Task: among 11 films that contain caesium, identify one whose surface energy is 0.16 J/m² to within 0.01 J/m². The surface energy is obtained with SevenNet-l3i5 calculations in SevenNet 0.13.0, one crystal at a time.

We begin with the mean nearest-neighbour distance of each candidate, known from earlier calculations.

```
candidate          crystal structure    film  mean nearest-neighbour distance (Å)
Cs3K2AgSb2(11-20)               R-3m   9.3 Å                               3.3339
Cs3AlF6(110)                   Fm-3m   9.8 Å                               2.1889
CsC8(10-10)                   P6/mmm   4.3 Å                               1.4965
CsNaAu2(110)                  P4/mmm   8.3 Å                               3.1839
CsTlI2(10-10)                  P-3m1   9.0 Å                               3.4936
CsIBr2(10-10)                   R-3m   7.4 Å                               2.9752
CsRbGeF6(110)                  F-43m   6.4 Å                               2.0848
Cs2YAgF6(110)                  Fm-3m  10.0 Å                               2.3944
Cs2PtI3Cl3(11-20)                R3m  12.1 Å                               2.7520
CsNa2Bi(110)                 Heusler   8.6 Å                               3.4550
Cs2O(11-20)                     R-3m   4.3 Å                               2.6659
```

We are guided by earlier results for films that contain caesium: where the mean nearest-neighbour distance is larger, the surface energy is mostly lower.

Starting with CsTlI2(10-10), the calculated surface energy is 0.06 J/m². Too low. We therefore take Cs3K2AgSb2(11-20), whose mean nearest-neighbour distance is smaller (3.3339 Å), and obtain 0.12 J/m². Linearly, the target corresponds to a mean nearest-neighbour distance of about 3.2274 Å. Among the remaining crystals, CsNaAu2(110), with 3.1839 Å, is nearest. It gives 0.15 J/m². The result agrees with the target of 0.16 J/m² within the tolerance, so this is the crystal sought.